For Ga2PN (P3m1), the aim was to find the biaxial strain in the (0001) plane at which the volume per atom came to 15.74 Å³, to within 0.06 Å³. This was done by calculations with PBE, using VASP. Only the settings -4.5, -3, -1.5 and 0 % were open to calculation.

At 0 %, the first calculation yielded 16.14 Å³.

The current result was too high. As stretching a crystal usually gives it more volume, the setting was moved to −3 %, where the value came out at 15.40 Å³.

A straight line through the last two runs reached the target at about −1.6 %. The nearest available setting was −1.5 %, which gave 15.77 Å³.

This lay within the tolerance of the target, and the search ended there after three runs.